**Screening crystals that contain oxygen for a prescribed effective hole mass**

We search 10 crystals that contain oxygen for an effective hole mass of 0.60 mₑ, allowing a tolerance of 0.04 mₑ. Each candidate is treated individually with GPAW at the PBE+D3(BJ) level.

The following table gives the minimum direct gap of the candidates, taken from previous calculations.

| candidate | structure | minimum direct gap (eV) |
|---|---|---|
| ZrHfSi2O8 | Amm2 | 3.1 |
| AlHO2 | Pmn2_1 | 5.9 |
| ZnO | wurtzite | 0.8 |
| V2MoSiO10 | P-4 | 1.7 |
| MgSnO2 | Cm | 2.4 |
| TiPb9O11 | P4 | 1.9 |
| Zn3CdSn2O6 | Pmm2 | 0.4 |
| MgPbO2 | Amm2 | 1.2 |
| MgCdSnO3 | P4mm | 1.3 |
| MgSnO2 | Amm2 | 1.3 |

For crystals that contain oxygen, prior data suggest that the minimum direct gap and the effective hole mass rise together: a larger minimum direct gap mostly coincides with a larger effective hole mass. This relation is used to guide the search.

For the first candidate, V2MoSiO10, the calculation yields 3.10 mₑ.

With the result too high, Zn3CdSn2O6 is selected for its smaller minimum direct gap (0.4 eV). Its calculated value is 0.63 mₑ.

Its result meets the target of 0.60 mₑ, so this is the crystal that was looked for.